**Finding the biaxial strain in the (001) plane that gives BPO4 (I-4) a chosen minimum optical phonon frequency**

For BPO4 (I-4), we search for the biaxial strain in the (001) plane that gives a minimum optical phonon frequency of 233.1 cm⁻¹ within 0.7 cm⁻¹. The calculations use PBEsol in SIESTA. The available settings are 0, +0.75, +1.5 and +2.25 %, and no others.

The search begins at 0 %, where the result is 246.1 cm⁻¹. A first result above the target at the outermost setting leaves only one direction open. The search therefore turns to +0.75 % and finds 240.8 cm⁻¹.

Drawing a straight line through the last two results, we expect the target at about +1.84 %. The nearest setting, +1.5 %, yields 236.8 cm⁻¹. A linear estimate from the last two runs places the target near +2.19 %. We run at +2.25 %, the closest setting available, and obtain 233.1 cm⁻¹. This lies within the tolerance of the target, so the search ends.